Share of I replaced by Br required for a target lattice parameter a in BiSbI6 (single layer)

This entry documents a search for the share of I replaced by Br at which BiSbI6 (single layer) attains a lattice parameter a of 7.4429 Å (tolerance 0.0300 Å), using PBE in GPAW. Calculations are available only at the following settings: 0, 16.7, 50, 83.3 and 100 %.

A first calculation at 50 % gives 7.5191 Å. This is above the target. Since one run does not show which direction to take, a second run is made at 0 %, giving 7.7464 Å.

The last step went the wrong way. A run on the other side, at 100 %, gives 7.2947 Å. A linear estimate from the last two results places the target near 67 %. The closest setting, 83.3 %, gives 7.3542 Å. For this entry no available setting is accepted. The target, 7.4429 Å, falls between the results at 50 % and 83.3 %, two neighbouring settings, and neither is within the tolerance. The closest value, 7.5191 Å, comes from 50 %. On a straight line between the two results the target corresponds to about 65 %.

The following table gives all runs described above, in the order in which they were made.

```
share replaced (%)	a (Å)
50	7.5191
0	7.7464
100	7.2947
83.3	7.3542
```